# An effective electron mass to order: picking from crystals of space group Fm-3m that contain bromine

To find which of 11 crystals of space group Fm-3m that contain bromine reaches an effective electron mass of 0.18 mₑ, to within 0.01 mₑ, the candidates go through r2SCAN calculations in VASP 6.6.1 one at a time.

Each candidate's band gap has been calculated before. The values are as follows.

```
candidate   band gap (eV)
CsTlBr3               0.6
Cs2SnBr6              1.8
K2GeBr6               0.9
Li6VBr8               2.4
Cs2RbAsBr6            3.2
Rb2SnBr6              1.7
K2SnBr6               1.6
Tl3SbBr6              1.1
Cs2InAgBr6            0.7
Cs2TeBr6              2.2
Tl2SnBr6              1.5
```

Among crystals of space group Fm-3m that contain bromine, a larger band gap has mostly gone with a larger effective electron mass in earlier results, and the search uses this to pick candidates. The search starts with K2SnBr6, whose effective electron mass turns out to be 0.34 mₑ. The value is above the target, so the next choice is Tl3SbBr6, with a smaller band gap of 1.1 eV, and it gives 0.18 mₑ. That is close enough to the target to end the search, after two runs, with this crystal.